### Volume per atom of Pd2Si (P6_3/mmc) as a function of pressure

Target: a volume per atom of 13.487 Å³ (tolerance 0.060 Å³) for Pd2Si (P6_3/mmc), adjusted through the pressure. Method: PET-OMAD-S, UPET. Calculations are available only at 0, 5, 10, 15 and 20 GPa.

Starting at 0 GPa, the calculation gives 13.868 Å³. Because pressure lowers the volume per atom and the present value is too high, setting 10 GPa was taken next. It gave 13.200 Å³. Drawing a straight line through the last two points places the target at about 5.7 GPa. The run at 5 GPa, the nearest available setting, gives 13.512 Å³. The result agrees with the target of 13.487 Å³ within the tolerance, so no further runs were made.